**Biaxial strain in the (110) plane needed to reach a target mean nearest-neighbour distance in Cd2SeS (P-4m2)**

Using PBE in VASP 6.6.1, we determine at which biaxial strain in the (110) plane the mean nearest-neighbour distance of Cd2SeS (P-4m2) comes to 2.6318 Å, within 0.0010 Å. The data set covers the settings -1.5, 0, +1.5 and +3 % and no others.

We begin at 0 %, where the calculation gives 2.6160 Å. Because stretching a crystal usually moves its atoms apart, a result that is too low tells us which side to search on. The next run uses +1.5 % and gives 2.6240 Å. A linear estimate from the last two results puts the target near +3.0 %. We run the closest available setting, +3 %, and obtain 2.6322 Å. This is close enough to 2.6318 Å to stop, after three runs in total.